r2SCAN calculations in the unnamed plane-wave code are used to find the biaxial strain in the (001) plane at which Ba2ScTaO6 (P4/mmm) has a maximum zone-centre phonon frequency without LO shift of 738.0 cm⁻¹, to within 2.0 cm⁻¹. The available settings are -3.6, -2.4, -1.2 and 0 %, and no runs can be made at other values.

Starting at 0 %, the result is 753.9 cm⁻¹. The first run used a setting at one end of the available range, and its value came out too high. Only settings on one side remain, so the next run uses −2.4 %. It gives 721.8 cm⁻¹. The last two points put the target near −1.2 % on a straight line. Run at −1.2 %, the nearest available, gives 738.0 cm⁻¹. This is within the tolerance, so the search ends.